# Finding the right pressure for a chosen minimum direct gap in Rb2Te (P6_3/mmc)

Calculations with PBE, run in FLEUR, are used here to find the pressure that brings the minimum direct gap of Rb2Te (P6_3/mmc) to 2.153 eV within 0.030 eV. The atoms sit where a prior relaxation with LDA placed them. The calculations can only be run at a fixed set of settings: 0, 1.5, 3, 4.5 and 6 GPa.

The search opens at 0 GPa, with a result of 1.741 eV. A shortfall at the very edge of the range tells us where not to look. The search therefore continues on the one remaining side with 3 GPa, which returns 2.058 eV. Going by a straight line through the last two runs, the target should be near 3.9 GPa. The nearest setting, 4.5 GPa, produces 2.165 eV. With that, the target of 2.153 eV is met within the tolerance after three runs.

The table below lists every run described above, in the order in which it was made.

<table>
<tr><th>pressure (GPa)</th><th>minimum direct gap (eV)</th></tr>
<tr><td>0</td><td>1.741</td></tr>
<tr><td>3</td><td>2.058</td></tr>
<tr><td>4.5</td><td>2.165</td></tr>
</table>